The pressure at which the lattice parameter c of TiAlW (P-6m2) reaches 2.649 Å, within 0.002 Å, is sought by calculations with PBE in CP2K 2026.2. Runs are possible only at the following settings: 0, 2.5, 5 and 7.5 GPa.

The first run, at 0 GPa, gives 2.686 Å. Because pressure usually shortens the lattice parameters, and the value so far is too high, the search was moved to 2.5 GPa. A value of 2.673 Å was found. From a straight line through the two most recent results, the target is expected near 7.1 GPa. At 7.5 GPa, the closest available setting, 2.649 Å is obtained. The target of 2.649 Å is thereby met within the tolerance. No further runs are needed.